Calculations with LDA in SIESTA locate the thickness of a film with (101) faces at which the mean nearest-neighbour distance of PdPb2 (I4/mcm) comes to 2.769 Å, accepting a deviation of 0.003 Å. We compute this quantity only at 4.4, 6.7, 8.9 and 11.1 Å.

We start at 11.1 Å and obtain 2.826 Å. The search starts at one end of the range, where the value turns out too high. The remaining settings all lie on one side, and the run with 6.7 Å returns 2.781 Å. We continue in the same direction to 4.4 Å, because the last step did not go far enough, and obtain 2.769 Å. This run satisfies the tolerance and completes the search.

The table below lists all runs described above in the order in which we performed them.

| thickness (Å) | mean nearest-neighbour distance (Å) |
|---|---|
| 11.1 | 2.826 |
| 6.7 | 2.781 |
| 4.4 | 2.769 |